At what pressure does ScAg (CsCl type) get a lattice parameter a of 3.3837 Å, within 0.0050 Å? Calculations with r2SCAN in the unnamed code answer that. Settings other than 0, 2.5, 5, 7.5 and 10 GPa could not be run, so only those values are covered.

The first run, at 0 GPa, gives 3.4150 Å.

So far the result is too high, and pressure usually shortens the lattice parameters. That points to 2.5 GPa, and running it gave 3.3852 Å.

That is within tolerance of the target, so the search stops here.